Using WC in GPAW 26.7.0, we calculate the elastic constant C12 of 14 crystals of the CsCl type one by one until one reaches 135.6 GPa within 8.0 GPa. The following table collects the mean nearest-neighbour distance of the candidates, taken from earlier calculations.

| candidate | mean nearest-neighbour distance (Å) |
|---|---|
| HfZn | 2.825 |
| ZnIn | 2.975 |
| LiHg | 2.846 |
| ZnAg | 2.703 |
| LaZn | 3.197 |
| FePt | 2.620 |
| MnFe | 2.412 |
| ZnCu | 2.526 |
| LiMg | 2.970 |
| LiAu | 2.673 |
| LiPb | 3.051 |
| ZnAu | 2.719 |
| LiZn | 2.644 |
| YZn | 3.046 |

The choice follows a trend in earlier results for crystals of the CsCl type: a larger mean nearest-neighbour distance usually comes with a lower elastic constant C12.

LiHg comes first and gives 32.5 GPa. Too low. The next candidate, FePt, has a smaller mean nearest-neighbour distance (2.620 Å) and yields 255.6 GPa. A linear estimate from the last two results suggests a mean nearest-neighbour distance of about 2.742 Å. Among those left, ZnAu is closest with 2.719 Å. Its result is 137.4 GPa. The search therefore ends with this crystal after three runs.